At what strain along [0001] under uniaxial stress does CaTiMoO6 (P312) reach a volume per atom of 12.37 Å³, within 0.02 Å³? I worked it out with PBEsol calculations in GPAW 26.7.0. For this I'm restricted to runs at -2, -1, 0, +1 and +2 %.

My first run was at 0 %, which gives 12.46 Å³. The current value is too high. I went to -2 % because stretching a crystal usually gives it more volume, and that run returned 12.29 Å³. The straight line through the last two results hits the target around -1.1 %. The closest setting is -1 %, and that gives 12.37 Å³. That falls inside the tolerance, and the search took three runs in total.